## Target density within a group of crystals of two elements

Question: which of 14 crystals of two elements has a density of 12.8 g/cm³, within 0.4 g/cm³? The density is calculated with PBE in VASP 6.6.1, one candidate at a time.

Candidates and their known mean atomic mass:

| candidate | structure | mean atomic mass (u) |
|---|---|---|
| Si4S | C2/m | 29 |
| Ni3Si | Fmm2 | 51 |
| WF3 | I4/mmm | 60 |
| Sn3H | P-6m2 | 89 |
| Li3Se2 | P-3m1 | 36 |
| Rb2Ir | P4/mmm | 121 |
| Ge4P | R-3m | 64 |
| AlAu2 | P4/nmm | 140 |
| Ag2Sb | P6/mmm | 112 |
| Mo3H | P-6m2 | 72 |
| Al2O3 | P1 | 20 |
| Ti2Al | antifluorite | 41 |
| IrRu2 | P-3m1 | 131 |
| Al2In3 | R-3m | 80 |

Earlier results for crystals of two elements show that a higher mean atomic mass mostly goes with a higher density. This guides the choice.

Starting with Al2In3 gives a density of 5.5 g/cm³. The result is below the target. AlAu2 has a higher mean atomic mass (140 u) and is tried next. It gives 12.9 g/cm³. This crystal meets the target. Done.